### Determination of the strain along [1-100] under uniaxial stress at which HfSeS (P3m1) attains a target density

For HfSeS (P3m1), the strain along [1-100] under uniaxial stress giving a density of 7.08 g/cm³, with a tolerance of 0.01 g/cm³, was searched for. The calculations were carried out at the PBE+D3(BJ) level using GPAW. For this search, computations are limited to the settings -1.5, -0.75, 0, +0.75 and +1.5 %.

A first calculation was made at 0 %, yielding 7.01 g/cm³. So far the result is too low. It is known that stretching a crystal usually lowers its density. Accordingly, -0.75 % is chosen as the next setting, and 7.04 g/cm³ is obtained. The last two results, joined by a straight line, place the target at about -1.75 %. At -1.5 %, the nearest setting available, 7.08 g/cm³ was obtained. This lies within the tolerance, and the search is ended.